At which share of Li replaced by Na does the band gap of LiH2ClO (Cmcm) come to 6.73 eV, within 0.02 eV? We answer this with HSE06@PBE calculations in GPAW. The crystal structures stem from an earlier PBE relaxation. Runs are available at 0, 25, 50, 75 and 100 % and at no other setting.

We start at 25 % and obtain 6.51 eV. The first value falls below the target, and a single run leaves the direction open. A run at 50 % gives 6.47 eV. This step goes in the wrong direction. We switch to 0 %, on the opposite side, and obtain 6.72 eV. This is within the tolerance, so the search ends.

We collect all runs in the following table, in the order in which they are made.

| share replaced (%) | band gap (eV) |
|---|---|
| 25 | 6.51 |
| 50 | 6.47 |
| 0 | 6.72 |